### Candidates for a target band gap among crystals that contain carbon

This memo records a search among 10 crystals that contain carbon for a band gap of 5.654 eV within 0.200 eV, calculating one candidate at a time with r2SCAN+D3(BJ) in VASP. Structural relaxation was done separately, with PBE, prior to these calculations. Known mean atomic mass for all candidates:

```
candidate  structure  mean atomic mass (u)
Si2GeC            Cm                 35.20
SrLi4TeC         R3m                 36.43
CaCO3           Pnma                 20.02
SiC         wurtzite                 20.05
Al2CS            R3m                 24.51
Li2CO3          C2/c                 12.31
CaAl2C2         P2/m                 23.61
SiPbC2           R3m                 64.83
Ag2CO3          C2/c                 45.96
In6Te2C3S         Cm                 84.35
```

Among crystals that contain carbon, mean atomic mass and band gap mostly move in opposite directions in earlier results: a higher mean atomic mass goes with a smaller band gap. The search uses this. Starting with SiC, the calculated band gap is 2.682 eV. The result is below the target, so the next candidate has a lower mean atomic mass: Li2CO3, at 12.31 u. It gives 5.549 eV. This is the crystal sought, and the search ends.